# Looking through crystals that contain barium for a set value of longitudinal speed of sound

We have 10 crystals that contain barium and want the one whose longitudinal speed of sound is 4.61 km/s, give or take 0.07 km/s. Using MACE-MPA-0 in MACE, we compute the longitudinal speed of sound candidate by candidate.

Earlier calculations give us the mean nearest-neighbour distance of every candidate, listed below.

| candidate | structure | mean nearest-neighbour distance (Å) |
|---|---|---|
| Ba2ZrGeO6 | P4/mmm | 2.1711 |
| BaZr2SnO6 | Pmm2 | 2.1877 |
| Ba2SrRu3O9 | P4/mmm | 2.1731 |
| BaSiO3 | Amm2 | 1.8747 |
| BaY2FeO6 | R-3 | 2.1333 |
| BaSrSb2O6 | Cm | 2.1736 |
| BaCdSO | Cmcm | 2.4700 |
| BaMgS2 | R-3m | 2.8529 |
| Ba2HfPbO6 | Fm-3m | 2.2791 |
| BaSiO3 | cubic perovskite | 2.0812 |

We can use a trend from earlier results. For crystals that contain barium, the longitudinal speed of sound is mostly lower where the mean nearest-neighbour distance is larger.

The first candidate is Ba2ZrGeO6, and its longitudinal speed of sound comes out as 6.50 km/s.

Too high, so we move to a larger mean nearest-neighbour distance and try BaMgS2 (2.8529 Å), which gives 4.63 km/s.

Close enough to 4.61 km/s. This crystal is the one we were after.